### Target strain normal to the plane for Al2AsP (R3m): a search over biaxial strain in the (0001) plane

This workflow looks for the biaxial strain in the (0001) plane that brings the strain normal to the plane of Al2AsP (R3m) to -0.6 %, allowing a deviation of 0.1 %, and answers the question with PBE calculations in VASP. No runs can be made between the listed settings, which are -2.4, -1.2, +1.2 and +2.4 %.

The first run, at +2.4 %, gives -1.1 %. The value obtained so far is too low. Because a crystal that is stretched in a plane usually gets thinner across it, the search moves to -1.2 %, which gives 0.6 %. A straight line through the last two runs reaches the target at about +1.3 %. The nearest available setting is +1.2 %, which gives -0.6 %. The result is within the tolerance, so the workflow accepts it and stops the search.